To find the share of O replaced by N giving In2Ge2O7 (C2/m) a gap between filled and empty levels of 1.738 eV (tolerance 0.060 eV), a series of PBE calculations was run in VASP. Runs are limited to 0, 4.76, 7.14 and 14.29 %.

A first calculation at 7.14 % yields 0.880 eV. The value lies below the target. To fix the direction, a further run at 0 % is made. It gives 1.733 eV. This meets the target of 1.738 eV within the tolerance, and the search stops here.